The aim is to find the pressure that brings the change in volume per atom of Ba2ZrRuO6 (P4/mmm) to -0.801 % within 0.100 %, using r2SCAN calculations performed in the unnamed plane-wave code. The available runs are restricted to the settings 1.5, 3, 4.5 and 6 GPa.

The initial run is made at 4.5 GPa and gives -2.470 %.

This is below the target, and a single run does not show in which direction to move. A second run is therefore made at 1.5 GPa. It gives -0.862 %. This lies within the tolerance, and the search is complete after two runs.